**Finding the strain along [001] under uniaxial stress at which Al2NiRu (P4/mmm) reaches a target volume per atom**

Here is how I found the strain along [001] under uniaxial stress at which Al2NiRu (P4/mmm) has a volume per atom of 12.95 Å³, to within 0.01 Å³. All runs were done with PBE in the unnamed plane-wave code. Runs are possible only at -0.8, 0, +0.8 and +1.6 %, so that is the set of settings to choose from.

My starting point was 0 %, and the result there was 12.90 Å³. Since the value was too low and stretching a crystal usually gives it more volume, the sensible next step was +0.8 %. It gave 12.95 Å³. Since this lies within the tolerance, the search was complete after two runs.